For HfMoN2 (P-6m2), the thickness of a film with (11-20) faces is sought at which the density of states near the Fermi level equals 0.65 states/eV per atom within a tolerance of 0.01 states/eV per atom. The calculations are done with PBEsol in Quantum ESPRESSO 7.5. Calculations can be carried out only at the following settings: 4.4, 5.9, 7.3 and 8.8 Å.

The first run, at 8.8 Å, gives 0.44 states/eV per atom.
The first run, at the extreme setting, gave a value that was too low, which leaves only one direction open. The run at 5.9 Å comes next and yields 0.65 states/eV per atom.
The target is thus met within the tolerance, and the search concludes after two runs.